# Tuning the change in volume per atom of BiSbSe3 (Cm) by pressure

The question is which pressure brings the change in volume per atom of BiSbSe3 (Cm) to -13.00 %, within 0.40 %. Each run uses PET-OMat-S+D3(BJ) in UPET 0.3.1. The search is limited to runs at 1.5, 3, 4.5 and 6 GPa.

Run one: 4.5 GPa, with -10.73 %.

Too high so far. With a single run the direction is unknown, so 1.5 GPa is tried next: -4.73 %.

The last two runs, joined by a straight line, point to about 5.6 GPa. 6 GPa is the closest available and gives -12.89 %.

The result lies within tolerance, and the search is complete after three runs.